### Searching crystals of four elements for a target band gap

The question is which of 14 crystals of four elements has a band gap of 1.56 eV within 0.06 eV. To answer it, we calculate the band gap with PBE+D3(BJ) in ABINIT, taking the candidates one by one. Before these calculations were made, the crystal structures had been relaxed with a different method, PBEsol. As a guide, the following table gives the known mean atomic mass of each candidate.

| candidate | mean atomic mass (u) |
|---|---|
| Cd2HgTe2Se (P3m1) | 126.60 |
| AlGa3In2N6 (P3m1) | 45.82 |
| CsRbClF (P4/mmm) | 68.21 |
| CsNaGeBr6 (F-43m) | 78.66 |
| MgZnCd2O4 (Cm) | 47.31 |
| Cs2AgSbCl6 (Fm-3m) | 70.81 |
| CsNaGeCl6 (F-43m) | 49.03 |
| K2SnPbO3 (C2) | 64.59 |
| CsAgClF (P4/mmm) | 73.81 |
| Al4GaInP6 (C222) | 39.86 |
| Al2Ga3As2P3 (Imm2) | 50.59 |
| AlGa3In2Sb6 (P3m1) | 99.70 |
| Mg2HgTe2Se (P3m1) | 97.23 |
| Al4SbAsP2 (I-4) | 45.82 |

Within crystals of four elements, earlier results show that a smaller band gap is mostly found together with a higher mean atomic mass, and we let this guide the choice.

The search opens with Al4SbAsP2, whose calculated band gap is 1.19 eV. Since the value is too low, the search turns to a lower mean atomic mass, choosing Al4GaInP6 (39.86 u). It gives 1.62 eV. Since this is within the tolerance of the target, this crystal is the one we were looking for.